We want the pressure at which Ir (fcc) has a lattice parameter a of 3.8133 Å, to within 0.0020 Å. To find it we run PBEsol in the unnamed plane-wave code at several settings. The setup allows runs at 0, 2.5, 5 and 10 GPa and at nothing in between.

Starting point: 0 GPa, which gives 3.8301 Å. Our last value was too high, and since pressure usually shortens the lattice parameters, we know where to look next. The run at 2.5 GPa gives 3.8220 Å. A straight line through the last two runs reaches the target at about 5.2 GPa. The nearest setting we can use is 5 GPa, and it gives 3.8142 Å. That is close enough to 3.8133 Å to count, so the search ends after three runs.

To keep the record complete, every run described above appears in the table below, earliest first.

```
pressure (GPa)	a (Å)
0	3.8301
2.5	3.8220
5	3.8142
```